**Searching crystals that contain selenium for a given minimum direct gap**

The search covers 11 crystals that contain selenium, looking for a minimum direct gap of 0.200 eV give or take 0.050 eV. Each candidate is calculated in turn, with rev-vdW-DF2 in CP2K. Each candidate has a known formation energy from earlier calculations. They are as follows.

| candidate | formation energy (eV/atom) |
|---|---|
| CaSe4S (Pmn2_1) | -0.43 |
| Mo2SeS3 (P2_1/m) | -0.94 |
| Sc2GeTe2Se2 (Imm2) | -1.02 |
| Sn2SeS (Amm2) | -0.52 |
| GaIn3Se2S2 (P3m1) | -0.55 |
| Ge8Te4SeS3 (R-3m) | -0.25 |
| W2SeS3 (Cm) | -0.92 |
| Cd2Pb2SeS3 (P3m1) | -0.57 |
| W2Mo2SeS7 (Pm) | -0.98 |
| Mg3CdSe4 (P-43m) | -1.05 |
| WMoTe2Se2 (P-6m2) | -0.33 |

Earlier results suggest a rule for crystals that contain selenium. Those with a higher formation energy mostly show a smaller minimum direct gap, and the next candidate is picked accordingly.

First candidate: Sn2SeS. It gives 0.594 eV. Since the value is too high, WMoTe2Se2 is chosen for its higher formation energy of -0.33 eV/atom. Its result is 0.778 eV. Against the rule of thumb, WMoTe2Se2 ends up further from the target. Clearly formation energy is not the only factor. The search goes on. Since the value is too high, Ge8Te4SeS3 is chosen for its higher formation energy of -0.25 eV/atom. Its result is 0.176 eV. This crystal is the one sought. The search is complete after three runs.